**Using pressure to adjust the volume per atom of ZrTi2Si2Ge (Cmmm)**

For ZrTi2Si2Ge (Cmmm), the volume per atom depends on the pressure. We look for the setting that gives 14.705 Å³, within 0.080 Å³, using PBE in VASP 6.6.1. The available settings are limited to 0, 5, 10 and 15 GPa. Other settings cannot be computed.

The search begins at 0 GPa, and this run gives 16.363 Å³. Here the result is too high. Since pressure lowers the volume per atom, we can tell where to look rather than guess. The next run uses 5 GPa, and it yields 15.670 Å³. A straight line through the last two runs reaches the target at about 12.0 GPa. The nearest available setting is 10 GPa, which gives 15.126 Å³. Drawing a straight line through the last two results, we expect the target near 13.9 GPa. We run at 15 GPa, the closest setting available, and obtain 14.669 Å³. The result lies within the tolerance, so no further runs are needed.

For reference, all of these runs are collected in the table that follows. They appear in the order in which they were carried out.

```
pressure (GPa)	volume per atom (Å³)
0	16.363
5	15.670
10	15.126
15	14.669
```